The task is to find the strain along [100] under uniaxial stress at which SrHfO3 (I4/mcm) has a band gap of 3.911 eV, to within 0.007 eV, using calculations with PBE in CP2K. For this task, the runs have been set up at 0, +0.75, +1.5 and +2.25 % and at no other settings.

The first calculation, at 0 %, yields 4.047 eV. Since the first run already sat at an end of the range and came out too high, the search can only move the other way. +0.75 % gives 4.002 eV. The linear estimate based on the last two runs is about +2.27 %. Since +2.25 % is the nearest setting we have, we run there and find 3.911 eV. Since the value now falls within the tolerance, no further runs are needed, and the search finishes after three runs.

The table below lists every run described above, in the order in which it was carried out.

```
strain (%)  band gap (eV)
0                   4.047
0.75                4.002
2.25                3.911
```